# Screening crystals that contain lanthanum for a given volume per atom

The aim of this search is a volume per atom of 13.7 Å³ within 0.6 Å³ among 12 crystals that contain lanthanum. The volume per atom of each candidate was calculated individually with MACE-MPA-0 in MACE. For all candidates, the mean atomic mass is known beforehand. The values are listed below.

```
candidate     structure  mean atomic mass (u)
LaZn3Si2         P6/mmm                 65.20
LaLuBiP             R3m                138.46
KLaHfSnO6          P4mm                 57.12
La2SiGeO7            Cm                 44.59
La2CeH9           P-3m1                 35.58
La4Rh3            I-43d                123.48
CaLaTiFeO6        F-43m                 37.87
La2ScBiO6         Fm-3m                 62.77
LaNiSnH2       P6_3/mmc                 63.67
LaGdSeO2           P3m1                 81.43
KLaZrRuO6         F-43m                 46.63
LaInCu2Te2O2       P4mm                 83.50
```

Earlier results for crystals that contain lanthanum show that those with a higher mean atomic mass mostly have a larger volume per atom. I used this to guide the choice of the next candidate.

For the first candidate, La2CeH9, the calculation gives 10.5 Å³. Because this is too low, I picked KLaHfSnO6 next, with a higher mean atomic mass (57.12 u). The calculation yields 13.9 Å³. KLaHfSnO6 meets the target with 13.9 Å³, after two runs.